A screen of crystals that contain gallium for a chosen transverse speed of sound

We have 8 crystals that contain gallium. We want one whose transverse speed of sound is 3.2 km/s, give or take 0.1 km/s. The transverse speed of sound comes from PET-MAD-S 1.6 calculations in UPET, one crystal after another.

Each candidate's volume per atom has been calculated before. The values are listed below.

| candidate | structure | volume per atom (Å³) |
|---|---|---|
| GaIn3Sb3N | Amm2 | 27.767 |
| Al4GaInN6 | Cm | 11.382 |
| AlGa3SbP3 | Pmm2 | 22.262 |
| Al2Ga4As3P3 | P1 | 21.574 |
| GaSb | rock salt | 23.634 |
| Al3GaIn2P6 | P31m | 22.104 |
| Al5GaP2N4 | P3m1 | 13.245 |
| Al2Ga2InSb5 | R3m | 30.351 |

Among crystals that contain gallium, earlier results link volume per atom and transverse speed of sound: those with a larger volume per atom mostly have a lower transverse speed of sound. This helps us pick. First candidate: Al5GaP2N4. Result: 4.7 km/s. This is too high. So the next crystal should have a larger volume per atom. We take Al2Ga4As3P3, with volume per atom 21.574 Å³. It gives 3.2 km/s. That matches the target. The search stops here.